# Locating a wanted formation energy among crystals that contain tungsten

Among 11 crystals that contain tungsten, the aim is to find a crystal with a formation energy of −1.543 eV/atom, within 0.090 eV/atom. The calculations use PBEsol in the unnamed code and treat one candidate at a time.

For each candidate, the mean nearest-neighbour distance is already known from earlier calculations and is given below.

```
candidate          mean nearest-neighbour distance (Å)
TaWSiC (Pmm2)                                    2.298
NbW2Si6 (C222)                                   2.543
CdWPb2O6 (Imm2)                                  2.033
LiWO3 (R-3c)                                     1.965
WMo3Si4Ge4 (I4mm)                                2.615
ZrAl6W (P4/mmm)                                  2.723
Ta4W3 (R-3m)                                     2.734
TiWC2 (P-4m2)                                    2.009
NiIrW2 (Pmmm)                                    2.635
W2Mo (I4/mmm)                                    2.724
YbWSnO6 (P4mm)                                   1.992
```

For crystals that contain tungsten, earlier results indicate that the mean nearest-neighbour distance and the formation energy tend to rise together: a larger mean nearest-neighbour distance mostly means a higher formation energy. The choice of candidates follows this. ZrAl6W is calculated first. Its formation energy is −0.308 eV/atom. This is above the target, and TaWSiC is chosen next for its smaller mean nearest-neighbour distance of 2.298 Å. It yields −0.090 eV/atom. The rule of thumb does not hold for TaWSiC, whose result moved away from the target. Other factors besides the mean nearest-neighbour distance play a part, and the search goes on. With the value too high, a candidate with a smaller mean nearest-neighbour distance follows. YbWSnO6, whose mean nearest-neighbour distance is 1.992 Å, gives −2.263 eV/atom. The last two results, joined by a straight line, point to a mean nearest-neighbour distance of about 2.093 Å. Running CdWPb2O6 (2.033 Å), the nearest remaining, gives −1.583 eV/atom. This matches the target of −1.543 eV/atom, so the search stops with this crystal.